At which biaxial strain in its plane does the minimum direct gap of Tl2ICl (single layer) come to 2.7 eV, within 0.1 eV? This is determined here by calculations with PBE, carried out in VASP 6.6.1. Runs can be performed at 0, +1.5, +3 and +6 %, and at no settings in between.

Starting from 0 %, the first result is 2.3 eV. The opening run sat at one end of the available settings, and the value it produced was too low. The remaining candidates all lie on one side, so +1.5 % comes next. Its result is 2.4 eV. A linear estimate from the last two results places the target near +6.0 %, so the next run is at +6 %, the closest available setting. It yields 2.7 eV. That value is close enough to the target of 2.7 eV, and no further runs are needed.